Which biaxial strain in the (0001) plane gives AlN (wurtzite) a c-axis lattice thermal conductivity at 300 K of 241.67 W/(m K), within 4.00 W/(m K)? We find out by calculation with PBEsol in VASP 6.6.1. Runs are available only at -2, -1, 0, +1 and +2 %.

At 0 %, the first run yields 286.24 W/(m K).

This value is too high. One run does not show which way to go. So a second run is made at −2 %, and it gives 326.39 W/(m K).

A straight line through the last two runs reaches the target at about +2.2 %. The nearest available setting is +2 %. It gives 244.14 W/(m K).

The result is close enough to 241.67 W/(m K). The search is complete after three runs.

All runs so far are collected below in the order in which they were carried out.

```
strain (%)  c-axis lattice thermal conductivity at 300 K (W/(m K))
0                                                           286.24
−2                                                          326.39
2                                                           244.14
```